The aim is to find the strain along [0001] under uniaxial stress at which Re2PbO6 (R-3m) has a density of 9.919 g/cm³, to within 0.020 g/cm³. The runs use PET-MAD-S 1.6 in UPET 0.3.1. The settings available for the runs are -2.4, -1.2, 0, +1.2 and +2.4 %, and no others.

The first run, at 0 %, gives 9.666 g/cm³. Because stretching a crystal usually lowers its density and the current value is too low, the next setting to try is -1.2 %. This yields 9.792 g/cm³. A linear estimate based on the last two runs gives -2.4 %. Next is -2.4 %, the closest available setting, with a result of 9.927 g/cm³. The value lies within the tolerance of the target, so no further runs are needed.